Our question concerns Co (fcc): for which share of Co replaced by Cu is its net spin moment per atom equal to 1.3 μB, within a tolerance of 0.1 μB? We answer it by calculation, using FLEUR with PBE. In the present case, a calculation can be run at 0, 25, 50 and 75 % only.

To begin with, we try 0 %, and the result is 1.6 μB. Since the first run sat at the edge of the available settings and its value was too high, the remaining settings all lie on one side. Of these, 50 % is tried next and gives 0.9 μB.

Assuming a straight line through the two most recent points, we expect the target at about 21 %. The run at 25 %, the nearest available setting, gives 1.3 μB. With this result the target is met within the tolerance. In total the search required three runs.